# A search by band gap among crystals that contain oxygen

Calculations with PBEsol in VASP, one candidate at a time, should find which of 12 crystals that contain oxygen has a band gap of 3.1 eV within 0.2 eV.

Earlier calculations provide the following values of the formation energy for the candidates.

| candidate | structure | formation energy (eV/atom) |
|---|---|---|
| Ti2SnPb3O9 | P4/mmm | -2.0801 |
| CsAl2AgO4 | P-6m2 | -1.9120 |
| KBa2BrO6 | Fm-3m | -1.5057 |
| La5YO9 | P3m1 | -3.5271 |
| HfO2 | Pbcn | -3.6464 |
| K2TaNbO6 | Fm-3m | -2.7011 |
| La2AlGaO6 | C2/m | -3.1292 |
| CaTaNO2 | P4/mmm | -2.3808 |
| KLaCd2O4 | P4/mmm | -1.7372 |
| MgMnPtO4 | Imma | -1.4375 |
| Li2H2SeO5 | P2_1 | -1.3978 |
| Sr2NbAlO6 | Fm-3m | -3.1465 |

Earlier results for crystals that contain oxygen show that those with a higher formation energy mostly have a smaller band gap, and this guides the choice of the next candidate.

The search starts with CsAl2AgO4, whose band gap comes out as 0.0 eV. The value falls short, so the search moves to a lower formation energy. Sr2NbAlO6, at -3.1465 eV/atom, returns 3.0 eV. That matches the target of 3.1 eV, and the search stops after two runs.